### Finding the thickness of a film with (100) faces that gives TaSiAs (P4/nmm) a target surface energy

For TaSiAs (P4/nmm), find the thickness of a film with (100) faces that gives a surface energy of 2.24 J/m², to within 0.01 J/m². You compute each setting with PBEsol in VASP. Only the settings 5.2, 7, 8.7 and 10.4 Å are available for runs.

The first run, at 7 Å, gives 2.15 J/m². Too low, and with only one point you cannot tell the direction. The next run, at 5.2 Å, gives 2.24 J/m². That meets the target within the tolerance. The search ends here, after two runs.